# Formation energy as a selection criterion for crystals of space group C2

The task is to find, among 14 crystals of space group C2, one with a formation energy of -2.87 eV/atom ± 0.10 eV/atom. The candidates are calculated one after another with PBEsol in VASP 6.6.1. The mean nearest-neighbour distance of each candidate is known from earlier calculations and is listed below.

<table>
<tr><th>candidate</th><th>mean nearest-neighbour distance (Å)</th></tr>
<tr><td>ZnAu2SiSe2S2</td><td>2.29</td></tr>
<tr><td>ZnIn4CdSe8</td><td>2.55</td></tr>
<tr><td>HfSi2O6</td><td>1.66</td></tr>
<tr><td>HfW2O6</td><td>1.91</td></tr>
<tr><td>ZnGa4CdSe8</td><td>2.42</td></tr>
<tr><td>Ge2Se3S</td><td>2.31</td></tr>
<tr><td>Te8Se</td><td>2.83</td></tr>
<tr><td>ZnAl4CdSe8</td><td>2.42</td></tr>
<tr><td>AlCuBi2P2</td><td>2.42</td></tr>
<tr><td>Si2Se3S</td><td>2.22</td></tr>
<tr><td>AlGaInSbAs2</td><td>2.53</td></tr>
<tr><td>AlB2BiO6</td><td>1.48</td></tr>
<tr><td>AlAgSiTe2Se2</td><td>2.44</td></tr>
<tr><td>SiO2</td><td>1.62</td></tr>
</table>

The choice is guided by a trend seen in earlier results for crystals of space group C2: where the mean nearest-neighbour distance is larger, the formation energy is mostly higher.

The search begins with ZnGa4CdSe8, and the result is -0.58 eV/atom.

This is too high, so a crystal with a smaller mean nearest-neighbour distance is taken next: SiO2, with 1.62 Å. It gives -2.85 eV/atom.

With a result this close to -2.87 eV/atom, this crystal is the one looked for, and the search is complete.